For InAs (zinc blende), the biaxial strain in the (110) plane required to bring the volume per atom to 28.535 Å³, within 0.030 Å³, was established by a series of GFN1-xTB calculations with tblite 0.8.0. The search is limited to the values 0, +0.75, +1.5 and +2.25 %, at which calculations can be performed.

At 0 %, a value of 28.157 Å³ was obtained.

The value obtained so far was too low. Since stretching a crystal usually gives it more volume, the search moved to +0.75 %, which gave 28.341 Å³.

A linear estimate from the previous two runs suggests +1.54 %. Accordingly, +1.5 % was chosen as the nearest available setting, yielding 28.542 Å³.

The deviation from the target of 28.535 Å³ is smaller than the tolerance, and the search was stopped at this point.